Which of the crystals that contain lanthanum has the wanted effective hole mass?

Among 10 crystals that contain lanthanum, I look for one with an effective hole mass of 0.450 mₑ, allowing 0.050 mₑ either way. Each candidate is calculated separately with PBEsol in the unnamed plane-wave code. The following table lists the minimum direct gap for every candidate, as known from earlier calculations.

| candidate | structure | minimum direct gap (eV) |
|---|---|---|
| LaLuSe3 | Pnma | 1.7 |
| CaLa2Se4 | I-42d | 1.7 |
| LaLuAl2O6 | P4/nbm | 3.4 |
| LaTiNO2 | Pmma | 0.7 |
| LaInSe3 | Pnma | 0.9 |
| LaScO3 | P-6m2 | 1.9 |
| LaScIn2O6 | P-6m2 | 1.5 |
| LaAl2BiO6 | P4_2/mcm | 3.0 |
| La3Lu3Ga2O10 | Fmm2 | 0.8 |
| LaYAl2O6 | P-3m1 | 3.7 |

Among crystals that contain lanthanum, a larger minimum direct gap mostly goes with a larger effective hole mass, as earlier results show. This tells me which candidate to try. I start with LaScIn2O6, whose effective hole mass comes out as 0.898 mₑ. Since the value is too high, I choose a crystal with a smaller minimum direct gap, namely LaTiNO2 at 0.7 eV. Its result is 0.421 mₑ. This crystal meets the requirement, so no further candidates need to be checked.